**Searching among crystals that contain cadmium for a target minimum direct gap**

Among 9 crystals that contain cadmium, the aim is to find one with a minimum direct gap of 0.932 eV, within 0.050 eV, calculating one candidate at a time with HSEsol in VASP. Before these calculations, all structures were relaxed with PBEsol. Listed below is the mean atomic mass of each candidate, which is already known.

```
candidate         mean atomic mass (u)
CdPb2SeS2 (P3m1)                   112
CdPdP4 (Pc)                         57
Cd2TeSe (R3m)                      108
ZnCdTeSe (Pmm2)                     96
CdSe2 (Pa-3)                        90
Zn3CdO4 (P3m1)                      47
TiCdN2 (R-3m)                       47
ZnCdHgTe3 (P3m1)                   127
CdS (wurtzite)                      72
```

Among crystals that contain cadmium, a higher mean atomic mass has mostly gone with a smaller minimum direct gap in earlier results, and the choice of candidates follows this.

The first candidate is Zn3CdO4, with a minimum direct gap of 1.586 eV. To bring the value down, the next candidate is ZnCdTeSe, whose mean atomic mass is higher at 96 u. The result is 1.464 eV. With the value too high, ZnCdHgTe3 follows, having a higher mean atomic mass of 127 u. It gives 0.889 eV. Here the tolerance is met, and this crystal is the one that was looked for.